This search looks through 13 crystals that contain silicon for a minimum direct gap of 2.1 eV, within 0.1 eV. I ran r2SCAN calculations in VASP 6.6.1 for one candidate after another. Before these calculations, I relaxed all structures with PBE.

Below, each candidate is shown with its mean atomic mass, known in advance.

| candidate | structure | mean atomic mass (u) |
|---|---|---|
| ZrHfSi2O8 | P2 | 37.82 |
| TiSi5N8 | R-3m | 21.45 |
| Zr3Si3N8 | P-6 | 33.57 |
| ScTaPd2Si2 | R3m | 82.49 |
| SiGeSn2O8 | Cmmm | 38.84 |
| Si4Ge3Sn | Cm | 56.12 |
| SiO2 | I-4 | 20.03 |
| TiSiO4 | F-43m | 23.32 |
| Hf2SiGeO8 | Cmmm | 48.81 |
| SiSn6O8 | P6_3mc | 57.89 |
| VCoSi | half-Heusler | 45.99 |
| In2Cd3SiO8 | Cm | 51.64 |
| SiGeO4 | Ima2 | 27.45 |

Among crystals that contain silicon, earlier results indicate that a higher mean atomic mass usually comes with a smaller minimum direct gap. This tells me which candidate to try.

Starting candidate: TiSiO4, result 4.7 eV.

Since the value exceeds the target, I took Hf2SiGeO8, whose mean atomic mass is higher at 48.81 u. The result was 2.1 eV.

This crystal is the one I was looking for.